This search asks which of 11 crystals that contain nitrogen has an elastic constant C11 of 331.92 GPa, within 10.00 GPa. We calculate the elastic constant C11 with GFN1-xTB in tblite 0.8.0, one candidate at a time.

Earlier calculations supply these values of the mean nearest-neighbour distance for the candidates:

| candidate | structure | mean nearest-neighbour distance (Å) |
|---|---|---|
| YGa6InN8 | P-42m | 2.002 |
| Si5PbN8 | I-4 | 1.790 |
| In4AsP2N | R3m | 2.459 |
| AlB4N5 | R3m | 1.584 |
| B6As5N | P31m | 1.852 |
| Al2Ga4As5N | P3m1 | 2.347 |
| Si2PbN4 | R3m | 1.910 |
| V5CN4 | I4/m | 2.001 |
| ScGa6InN8 | P-42m | 1.999 |
| B4P3N | P6_3mc | 1.755 |
| AlB4As4N | R3m | 1.939 |

Earlier results for crystals that contain nitrogen show that those with a larger mean nearest-neighbour distance mostly have a lower elastic constant C11. This guides the choice among the candidates.

1. YGa6InN8 comes first and gives an elastic constant C11 of 134.04 GPa.
2. Too low, so we choose B4P3N, whose mean nearest-neighbour distance is smaller at 1.755 Å. Its result is 430.63 GPa.
3. From a straight line through the last two points, the target lies at a mean nearest-neighbour distance near 1.837 Å. The nearest remaining crystal, B6As5N at 1.852 Å, returns 405.29 GPa.
4. Too high, so we choose AlB4As4N, whose mean nearest-neighbour distance is larger at 1.939 Å. Its result is 315.47 GPa.
5. A linear estimate through the last two results gives a mean nearest-neighbour distance of about 1.923 Å for the target. Si2PbN4, at 1.910 Å, comes closest among those left and yields 328.39 GPa.

This is the crystal the search looks for, so the search stops.